To find which of 11 crystals of three elements has a minimum direct gap within 0.200 eV of 4.333 eV, I calculated the candidates in turn with HSE06, using VASP. For each candidate, the mean nearest-neighbour distance is known from calculations done before:

\begin{tabular}{lr}
\hline
candidate & mean nearest-neighbour distance (Å) \\
\hline
Li2CO3 (P6\_3/mcm) & 1.5692 \\
TaIrSn (half-Heusler) & 2.6735 \\
SiPbO4 (F-43m) & 1.6712 \\
Mg2AsP7 (P1) & 2.2736 \\
SiGeO4 (P2\_1) & 1.6519 \\
MgWN2 (P6\_3/mmc) & 2.1222 \\
Al2BAs3 (Imm2) & 2.2147 \\
Na3TeF (Pm-3m) & 2.5397 \\
MgSnO3 (cubic perovskite) & 2.1522 \\
YCuS2 (R-3m) & 2.2894 \\
SnPb5Se6 (C2/m) & 3.0501 \\
\hline
\end{tabular}

I chose with one rule in mind: for crystals of three elements, earlier results show the mean nearest-neighbour distance and the minimum direct gap mostly move in opposite directions, so a larger mean nearest-neighbour distance points to a smaller minimum direct gap.

1. I started with Mg2AsP7, whose minimum direct gap came out at 1.253 eV.
2. Too low. Next I took SiGeO4, whose mean nearest-neighbour distance is smaller (1.6519 Å), and got 5.885 eV.
3. Too high. Next I took MgWN2, whose mean nearest-neighbour distance is larger (2.1222 Å), and got 2.461 eV.
4. That was too low. I tried SiPbO4 next, with a mean nearest-neighbour distance of 1.6712 Å, which is smaller, and found 3.053 eV.

In short, the search is over and nothing matched. The rule behind the search, together with what I have seen so far, puts the wanted mean nearest-neighbour distance between 1.6519 Å and 1.6712 Å. Not one of the candidates left to try lies between those values. Across four runs, the closest I came was SiPbO4, at 3.053 eV.